At which biaxial strain in the (0001) plane does the in-plane stress of Si4GeC (P3m1) come to 3.36 GPa, within 0.40 GPa? PBEsol calculations in GPAW were used to find out. Runs were possible only at -2, -1, +1 and +2 %.

At -1 %, the initial run yielded -1.83 GPa. Because more stretching needs more tensile stress, and because the value so far was too low, the search continued with +2 %. This run gave 3.60 GPa. The result met the target of 3.36 GPa within the tolerance, so no further runs were made. Interpolated between the runs, exactly 3.36 GPa would have been reached at about +1.87 %.